Using r2SCAN+rVV10 in VASP 6.6.1, we search for the biaxial strain in the (0001) plane that gives TiAsCl (P3m1) a density of 4.02 g/cm³, within 0.01 g/cm³. The choice is limited to 0, +1, +2 and +3 %, because runs were possible only at these settings.

We start at 0 %, which gives 4.07 g/cm³. Up to this point the value was too high. It is known that stretching a crystal usually lowers its density, so the search moved to +2 % and obtained 3.95 g/cm³. A straight line through the last two runs reaches the target at about +0.8 %. The nearest available setting is +1 %, which gives 4.01 g/cm³. The result lies close enough to 4.02 g/cm³ to count as a match, and the search stopped here.